Using PBE+D3(BJ) in GPAW 26.7.0, we determine at which biaxial strain in the (0001) plane the strain normal to the plane of ZrSnSe4 (P-3m1) comes to -0.9 %, within 0.2 %. The data set covers the settings -2.4, -1.2, +1.2 and +2.4 % and no others.

We begin at +2.4 %, where the calculation gives -1.8 %. Because a crystal that is stretched in a plane usually gets thinner across it, a result that is too low tells us which side to search on. The next run uses -1.2 % and gives 0.7 %. The last two results, joined by a straight line, reach the target at about +1.1 %. Taking the nearest available setting, +1.2 %, gives -0.8 %. Since this lies within the tolerance, the search is finished.

All runs discussed so far are collected in the following table, in the order they were made.

| strain (%) | normal strain (%) |
|---|---|
| 2.4 | -1.8 |
| -1.2 | 0.7 |
| 1.2 | -0.8 |